**Choosing the strain along [0001] under uniaxial stress that gives Si5Ge6Pb (P3m1) a wanted volume per atom**

This search concerns Si5Ge6Pb (P3m1) and its volume per atom. The target is 24.470 Å³, with a tolerance of 0.030 Å³. The setting to vary is the strain along [0001] under uniaxial stress, and the runs use RPBE in SIESTA. The available settings are limited to -2, -1, 0, +1 and +2 %.

The first run is at +1 %. It gives 24.833 Å³. The current value is too high. From physics, stretching a crystal usually gives it more volume. The search therefore moves to -1 %. This run gives 24.588 Å³. A straight line through the last two runs reaches the target at about -2.0 %. The nearest available setting is -2 %. It gives 24.468 Å³. The result lies within the tolerance. The search took three runs in total.